Target: an elastic constant C33 of 368.6 GPa, within 20.0 GPa, among 11 crystals of space group P4/mmm that contain nitrogen. Each candidate is calculated in turn with PBEsol in SIESTA.

Earlier calculations provide the formation energies below for the candidates.

\begin{tabular}{lr}
\hline
candidate & formation energy (eV/atom) \\
\hline
YScN2 & -2.12 \\
ZrTiN2 & -2.10 \\
Sc5InN6 & -1.93 \\
ZrNbCN & -1.37 \\
BaNa2NCl & -0.93 \\
ZrTaCN & -1.38 \\
AgHg2N & 0.79 \\
ZrHfN2 & -2.19 \\
BaNa2IN & -0.81 \\
ZrMoN2 & -1.30 \\
Mg3BN3 & -1.03 \\
\hline
\end{tabular}

In crystals of space group P4/mmm that contain nitrogen, earlier results link a higher formation energy mostly to a lower elastic constant C33. This trend guides which candidate comes next.

We start with BaNa2IN, which gives 77.3 GPa.

To raise the result, Sc5InN6 is chosen for its lower formation energy of -1.93 eV/atom. It gives 370.0 GPa.

This is within tolerance of the target, 368.6 GPa, so this crystal is the one sought. The search took two runs.